# Finding the share of Tl replaced by Mg that gives YTl (CsCl type) a chosen density

At which share of Tl replaced by Mg does the density of YTl (CsCl type) reach 9.496 g/cm³, to within 0.300 g/cm³? We answer this with PET-OMAD-S calculations in UPET 0.3.1. The set of possible settings is limited to 0, 33.3, 66.7 and 100 %.

We start at 100 % and obtain 3.543 g/cm³.

An extreme setting was used first, and the result was too low. The remaining candidates all lie on one side of it. Next is 33.3 %, with a result of 7.460 g/cm³.

The step helped but did not go far enough. At 0 %, further along, the result is 9.358 g/cm³.

The result lies within the tolerance, and the search is done after three runs.